The task is to identify which of 13 crystals that contain germanium has a mean nearest-neighbour distance of 2.618 Å, within 0.040 Å. The mean nearest-neighbour distance is calculated with HSE06 in the unnamed code, one candidate at a time. The candidates are listed below together with their mean atomic mass, which is known beforehand.

| candidate | mean atomic mass (u) |
|---|---|
| SiGeSn2O8 (I-4m2) | 38.84 |
| Mn3Cd2Re3Ge4 (Cmmm) | 103.23 |
| MgGeSe3 (R-3) | 66.77 |
| GeSn2TeSe3 (Cm) | 96.37 |
| HfCo2SiGe (Cmcm) | 79.41 |
| BaIn2AuGe (I4mm) | 127.31 |
| Si2GeC (Cm) | 35.20 |
| LiCoNiGe (F-43m) | 49.30 |
| GeO2 (I-42d) | 34.88 |
| SrCaGe2O6 (P4/mmm) | 36.90 |
| HfTaGe (I4/mmm) | 144.02 |
| CoGe (C2/m) | 65.78 |
| MnCoPtGe (F-43m) | 95.40 |

Among crystals that contain germanium, a higher mean atomic mass has in earlier results mostly gone with a larger mean nearest-neighbour distance, and the selection is guided accordingly. The search begins with CoGe, which gives 2.349 Å. The value is below the target. A higher mean atomic mass is therefore sought, and MnCoPtGe (95.40 u) is calculated next, giving 2.629 Å. It is thus the crystal that was sought, and the search ends here.